At which strain along [110] under uniaxial stress does the maximum zone-centre phonon frequency without LO shift of ZrHfO4 (P-4m2) reach 647.23 cm⁻¹, within 1.00 cm⁻¹? I answer this with PBE calculations in VASP. My calculations cover -1.6, -0.8, 0, +0.8 and +1.6 % and nothing else.

The first run, at 0 %, gives 640.27 cm⁻¹.

That is too low, and from one run I cannot tell which way to go, so I make a second run at −0.8 %. It gives 646.92 cm⁻¹. That is close enough to the target of 647.23 cm⁻¹, and the search ends here.